On the share of Ga replaced by In required for a target film height in GaSbTeSe2 (single layer)

For GaSbTeSe2 (single layer), the share of Ga replaced by In is sought at which the film height comes to 6.57 Å, with a tolerance of 0.01 Å. Each run uses PBEsol as implemented in VASP 6.6.1. The available runs are restricted to the settings 0, 33.3, 66.7 and 100 %.

The initial run is made at 33.3 % and gives 6.62 Å.

The result lies above the target. To establish the direction, a second calculation is carried out at 66.7 %, which yields 6.65 Å.

The last change went in the wrong direction. The next run is therefore placed on the other side, at 0 %, and gives 6.57 Å.

With this result the target of 6.57 Å is met within the tolerance, and the search ends.